The aim is to find, among 15 crystals that contain selenium, a crystal whose bulk modulus is 48 GPa within 1 GPa. Each candidate is calculated in turn with Stillinger-Weber in LAMMPS. The following values of mean nearest-neighbour distance for the candidates come from earlier calculations.

| candidate | mean nearest-neighbour distance (Å) |
|---|---|
| Hg4TeSe2S (Amm2) | 2.6051 |
| Cd4SeS3 (P-43m) | 2.5431 |
| Zn6Te4SeS (P-4m2) | 2.5374 |
| Zn4TeSeS2 (P-42m) | 2.4252 |
| Cd2Hg2TeSeS2 (Amm2) | 2.5832 |
| Cd2Hg3Te4Se (Imm2) | 2.7362 |
| Zn3SeS2 (Imm2) | 2.3745 |
| Zn8Te3Se2S3 (Pm) | 2.4462 |
| Cd5Se4S (Imm2) | 2.5836 |
| ZnCd3Te3Se (R3m) | 2.6217 |
| Zn3Hg3Te4Se2 (P3m1) | 2.6167 |
| Cd4TeSeS2 (Amm2) | 2.5763 |
| Cd4HgSe5 (Cm) | 2.6205 |
| CdHgSeS (R3m) | 2.5520 |
| Zn10TeSe8S (Cm) | 2.4444 |

The choice rests on earlier results for crystals that contain selenium, in which a larger mean nearest-neighbour distance mostly comes with a lower bulk modulus.

First up is Cd4HgSe5, with a result of 53 GPa.

The result is too high. Next is ZnCd3Te3Se, whose mean nearest-neighbour distance is larger at 2.6217 Å, and it gives 48 GPa.

This crystal meets the target within the tolerance, which ends the search.